## Search for a given electron affinity among films with (010) faces that contain nitrogen

This entry seeks, among 12 films with (010) faces that contain nitrogen, one with an electron affinity of 3.504 eV, within 0.100 eV. The electron affinity is calculated for one candidate at a time with PBE in VASP 6.6.1. The table lists the mean nearest-neighbour distance for each candidate, known from earlier calculations.

| candidate | crystal structure | film | mean nearest-neighbour distance (Å) |
|---|---|---|---|
| ScAlGaN3(010) | Imm2 | 8.8 Å | 2.09 |
| La2YSc3In3N9(010) | – | 7 Å, La at the surface | 2.30 |
| NaNO2(010) | Imm2 | 11.0 Å | 1.56 |
| Si2GeN4(010) | P2_1/m | 7.5 Å | 1.72 |
| B2AsN(010) | C2/m | 6.5 Å | 1.61 |
| AlGa2P2N(010) | – | 12 Å, N at the surface | 2.15 |
| AlGa2N3(010) | Imm2 | 9.5 Å | 1.90 |
| Sc2BiN3(010) | Immm | 4.8 Å | 2.14 |
| Sc5InN6(010) | Cmmm | 13.7 Å | 2.22 |
| Sc3In2N5(010) | Immm | 4.6 Å | 2.20 |
| Sc2AlInN4(010) | C2/m | 4.8 Å | 2.03 |
| Ga3AlN4(010) | Cm | 4.8 Å | 1.87 |

Among films with (010) faces that contain nitrogen, a larger mean nearest-neighbour distance has mostly gone with a smaller electron affinity in earlier results, and the search uses this to choose.

1. AlGa2P2N(010) comes first. Its electron affinity is 4.932 eV.
2. Since the result exceeds the target, La2YSc3In3N9(010) follows, its mean nearest-neighbour distance being larger at 2.30 Å. The result is 2.132 eV.
3. On a straight line through the previous two results, the target falls at a mean nearest-neighbour distance of about 2.23 Å. Next is Sc5InN6(010) (2.22 Å), giving 3.544 eV.

The search ends here, since this crystal meets the target of 3.504 eV.